Using SIESTA with vdW-DF-C09, we calculate the Fermi velocity of 16 crystals that contain carbon, one at a time, until one reaches 5.373 ×10⁵ m/s within 0.200 ×10⁵ m/s. The geometries used here come from earlier relaxations with PBEsol. The table below gives the known mean atomic mass of every candidate.

```json
[
  {"candidate": "VWC2", "structure": "R-3m", "mean atomic mass (u)": 64.7},
  {"candidate": "TaC", "structure": "rock salt", "mean atomic mass (u)": 96.5},
  {"candidate": "MgPbSeC", "structure": "R3m", "mean atomic mass (u)": 80.6},
  {"candidate": "ZrVSiC", "structure": "R3m", "mean atomic mass (u)": 45.6},
  {"candidate": "TaWC2", "structure": "R-3m", "mean atomic mass (u)": 97.2},
  {"candidate": "HfVSiC", "structure": "R3m", "mean atomic mass (u)": 67.4},
  {"candidate": "TiVSiC", "structure": "R3m", "mean atomic mass (u)": 34.7},
  {"candidate": "HfNbC2", "structure": "P4/mmm", "mean atomic mass (u)": 73.9},
  {"candidate": "TaVSiC", "structure": "R3m", "mean atomic mass (u)": 68.0},
  {"candidate": "ZrWC2", "structure": "R-3m", "mean atomic mass (u)": 74.8},
  {"candidate": "NbAlCO", "structure": "P3m1", "mean atomic mass (u)": 37.0},
  {"candidate": "HfTaC2", "structure": "P4/mmm", "mean atomic mass (u)": 95.9},
  {"candidate": "NbAlPC", "structure": "P3m1", "mean atomic mass (u)": 40.7},
  {"candidate": "NbWC2", "structure": "R-3m", "mean atomic mass (u)": 75.2},
  {"candidate": "TiWC2", "structure": "R-3m", "mean atomic mass (u)": 63.9},
  {"candidate": "NbAlCN", "structure": "P3m1", "mean atomic mass (u)": 36.5}
]
```

Since earlier results for crystals that contain carbon mostly pair a higher mean atomic mass with a higher Fermi velocity, we choose candidates accordingly.

1. Starting with NbAlCO, we obtain a Fermi velocity of 3.783 ×10⁵ m/s.
2. The value is too low, and NbAlPC, having a higher mean atomic mass of 40.7 u, is therefore examined. It gives 5.345 ×10⁵ m/s.

That matches the target of 5.373 ×10⁵ m/s, so this is the crystal sought.